# Searching crystals of space group P6_3/mmc for a wanted longitudinal speed of sound

Task: among 12 crystals of space group P6_3/mmc, find one with a longitudinal speed of sound of 8.90 km/s, within 0.20 km/s. Each candidate is calculated separately with PBEsol in Quantum ESPRESSO. The table below lists the volume per atom of every candidate, taken from earlier calculations.

```
candidate  volume per atom (Å³)
ZrOs2                     16.46
HfAlPd2                   16.53
Li3N                       8.43
C                          5.62
ScInO3                    12.71
Hf2SN2                    13.99
NiRu2                     12.50
Pt                        15.01
ScAl3C3                   11.49
LiTaTe2                   22.03
KNbO2                     12.38
CaMoN2                    11.00
```

To pick the next candidate, we use a trend seen in earlier results for crystals of space group P6_3/mmc: a larger volume per atom mostly comes with a lower longitudinal speed of sound. As a first candidate, Pt gives 4.19 km/s. With the value below the target, CaMoN2 is chosen for its smaller volume per atom of 11.00 Å³. It yields 8.57 km/s. That is too low, so the next candidate should have a smaller volume per atom: Li3N, with 8.43 Å³. It gives 8.78 km/s. Since the result lies within the tolerance, the search is over and this crystal is the one sought.